At which share of Ti replaced by V does the transverse speed of sound of TiB2 (P6/mmm) reach 7.2 km/s, within 0.1 km/s? This is answered by calculations with PBEsol in Quantum ESPRESSO. The admissible settings are 0, 33.3, 66.7 and 100 %, and no values between them are computed.

A first calculation at 100 % gives 7.0 km/s.

Since the first run sat at the end of the available range and fell short of the target, the remaining candidates all lie on one side. 66.7 % is taken next and yields 7.2 km/s.

The target is reached within the tolerance after two runs, and the search ends here.